There are 12 crystals of three elements to choose from. The aim is a minimum direct gap of 4.814 eV, within 0.100 eV. Candidates are calculated one after the other with HSE06 in the unnamed code. The crystal structures had been relaxed beforehand with a different method, r2SCAN.

The table below lists the mean atomic mass of each candidate. These values are already known.

\begin{tabular}{lr}
\hline
candidate & mean atomic mass (u) \\
\hline
ScInO3 (R-3c) & 41.55 \\
Ba2GeO4 (I4/mmm) & 58.76 \\
Ga5InN6 (P3m1) & 45.62 \\
GaInTe2 (I222) & 109.94 \\
LuBiO4 (C2/c) & 74.66 \\
LaScSe3 (Pnma) & 84.16 \\
AlAgSe2 (I-42d) & 73.20 \\
LiYO2 (P6\_3/mmc) & 31.96 \\
Sr6TiO8 (Fm-3m) & 46.77 \\
BaZrN2 (P4/nmm) & 64.14 \\
InCuO2 (R-3m) & 52.59 \\
Ge3Sn3N8 (R-3m) & 49.01 \\
\hline
\end{tabular}

We use a rule from earlier results for crystals of three elements. In these crystals, the minimum direct gap mostly falls as the mean atomic mass rises. So a higher mean atomic mass points to a smaller minimum direct gap. The first crystal tried is Ga5InN6. The result is 1.990 eV. Since the result is too low, the next candidate has a lower mean atomic mass. It is LiYO2, whose mean atomic mass is 31.96 u. The calculation gives 4.859 eV. This is within the tolerance of the target. This crystal is the one we were looking for.